### InSb (wurtzite): the strain along [0001] under uniaxial stress at which a target transverse strain is reached

This page records a search for the strain along [0001] under uniaxial stress that gives InSb (wurtzite) a transverse strain of 0.22 %, within 0.05 %. All runs were made with r2SCAN in GPAW. Only the settings -2.4, -1.2, +1.2 and +2.4 % can be used for the runs.

The first run is made at −2.4 %, and 0.51 % is obtained. It is known that a crystal that is stretched in one direction usually shrinks across it. With the current value too high, the search was therefore moved to −1.2 %, which gave 0.25 %. The result lies close enough to the target, and no further runs are needed. In total, two runs were made.